## Searching crystals of space group P-3m1 for a wanted elastic constant C13

We have 10 crystals of space group P-3m1 to choose from. We want one with an elastic constant C13 of 35 GPa, give or take 2 GPa. Each candidate is calculated in turn with vdW-DF-C09 in SIESTA. Here is the formation energy of each candidate, as found in earlier calculations.

```
candidate  formation energy (eV/atom)
NiH2O2                         −0.967
CdAg2S2                        −0.363
Mg3P2                          −0.663
Sc2Zn2S5                       −1.620
NbSn3S8                        −0.737
Ag2PbS2                        −0.370
ZnNiBi2                         0.083
NiAuBi2                         0.084
NiRuBi2                         0.288
CdH2O2                         −1.174
```

Earlier results give us a rule of thumb for crystals of space group P-3m1. When the formation energy is higher, the elastic constant C13 is mostly higher too. This guides which candidate we try.

We begin with Ag2PbS2 and get 58 GPa.

Too high. The next candidate should have a lower formation energy. We choose NiH2O2, whose formation energy is −0.967 eV/atom, and get 46 GPa.

Draw a straight line through the last two results. It reaches the target near a formation energy of −1.514 eV/atom. The closest remaining candidate is Sc2Zn2S5 (−1.620 eV/atom), and it gives 27 GPa.

The linear estimate from the last two results is a formation energy of about −1.345 eV/atom. CdH2O2, at −1.174 eV/atom, is the nearest one left. Its result is 34 GPa.

This is the crystal we were looking for.